The question was at which share of Si replaced by Sn the mean nearest-neighbour distance of SiGe3 (Cm) would be 2.522 Å, with a tolerance of 0.005 Å. It was answered by runs with PET-OMAD-S in UPET. Only the settings 0, 33.3, 66.7 and 100 % were open to calculation.

The first run, at 66.7 %, gave 2.467 Å. The value lay below the target. Since a single run gave no direction, a second was made at 33.3 %, giving 2.440 Å. The previous step had gone the wrong way. With the direction reversed, the next run at 100 % gave 2.520 Å. This met the tolerance, and the search stopped after three runs.